Calculations with PBE in Quantum ESPRESSO were run one candidate at a time to find which of 9 silicon-doped crystals that contain nitrogen had a maximum gap near the Fermi level of 2.08 eV, within 0.07 eV. The distance to the site's neighbours of each candidate was already known from earlier calculations and is listed below.

| candidate | crystal structure | defect | mean distance to neighbours (Å) |
|---|---|---|---|
| GaInN2 | R-3m | Si-doped, cell of 28 atoms | 1.98 |
| Li2CN2 | I4/mmm | Si-doped, cell of 45 atoms | 1.74 |
| Ga3InN4 | P3m1 | Si-doped, cell of 32 atoms | 1.83 |
| YSc2N3 | Immm | Si-doped, cell of 30 atoms | 2.56 |
| ScAlN2 | C2/m | Si-doped, cell of 24 atoms | 2.07 |
| Y2ScInN4 | Pmmm | Si-doped, cell of 32 atoms | 2.63 |
| Ge3N4 | P6_3/m | Si-doped, cell of 28 atoms | 1.76 |
| AlGaIn2N4 | P3m1 | Si-doped, cell of 32 atoms | 1.85 |
| Al3GaIn2N6 | P31m | Si-doped, cell of 36 atoms | 1.83 |

We used a trend seen in earlier results for silicon-doped crystals that contain nitrogen: a larger distance to the site's neighbours mostly went with a smaller maximum gap near the Fermi level.

Si-doped Y2ScInN4 was taken first, and its maximum gap near the Fermi level came out at 0.29 eV.

Since the value was too low, the next candidate had a smaller distance to the site's neighbours. This was Si-doped Ga3InN4, with a distance to the site's neighbours of 1.83 Å, and it gave 0.38 eV.

That was too low, so a crystal with a smaller distance to the site's neighbours came next: Si-doped Li2CN2, whose distance to the site's neighbours was 1.74 Å. It gave 2.03 eV.

This crystal met the requirement, and no further candidates were checked.